We want the minimum direct gap of MgZn2O3 (Imm2) to be 3.134 eV, within 0.004 eV, and vary the shear strain between [001] and [100] to get there. The calculations use HSE06@PBE in GPAW 26.7.0. Before these calculations, the structures had been relaxed with PBE. Possible runs are restricted to the settings 0, +1.8, +3.6 and +5.4 %.

A first calculation at 0 % gives 3.143 eV. First run: extreme setting, value too high. Only the settings on one side remain, so +1.8 % comes next. Result: 3.132 eV. That is close enough to the target 3.134 eV, and the search ends after two runs. For exactly 3.134 eV, interpolation between the runs suggests a setting of about +1.47 %.